# Finding the biaxial strain in the (001) plane at which PdPb2 (I4/mcm) reaches a target volume per atom

The goal is a volume per atom of 25.7 Å³ for PdPb2 (I4/mcm), within 0.1 Å³, by adjusting the biaxial strain in the (001) plane. The runs below were done with PBE in VASP. Only the following settings can be run: 0, +1.5, +3 and +4.5 %.

I started at 0 %, which gives 24.4 Å³. So far the result is too low, and because stretching a crystal usually gives it more volume, the search moves to +3 %. That run gives 25.2 Å³.

The linear estimate from the last two runs is about +4.9 %. The nearest setting I can use is +4.5 %, and it gives 25.7 Å³. That counts as a match for the target, and the search is finished after three runs.